### A target surface energy among films that contain copper

I look for a surface energy of 1.327 J/m², within 0.020 J/m², among 9 films that contain copper. The calculations are done with EAM in LAMMPS 22 Jul 2025, one crystal at a time.

I start from the mean nearest-neighbour distance of the candidates, which is known from earlier calculations:

| candidate | crystal structure | film | mean nearest-neighbour distance (Å) |
|---|---|---|---|
| Cu3Au(111) | Cu3Au type | 6.6 Å | 2.5734 |
| AlNiCu2(11-20) | P3m1 | 8.0 Å | 2.5174 |
| Zr2Cu(110) | C2/m | 6.0 Å | 2.7296 |
| TiCu(001) | P4/nmm | 5.9 Å | 2.5921 |
| Al2Cu(010) | Cmcm | 17.5 Å | 2.6289 |
| Al4Cu(110) | I4/mmm | 6.0 Å | 2.6171 |
| CuAu(110) | P4/mmm | 6.0 Å | 2.6260 |
| Co9Cu(010) | Amm2 | 18.8 Å | 2.4870 |
| CuAu3(111) | Cu3Au type | 11.5 Å | 2.7098 |

Earlier results for films that contain copper show that those with a larger mean nearest-neighbour distance mostly have a lower surface energy. I use this to guide my choice. My first choice is CuAu3(111), with a result of 1.265 J/m². Too low, then. I move to Al2Cu(010), whose mean nearest-neighbour distance is smaller at 2.6289 Å, and get 1.337 J/m². That is within the tolerance, so this is the crystal I was looking for.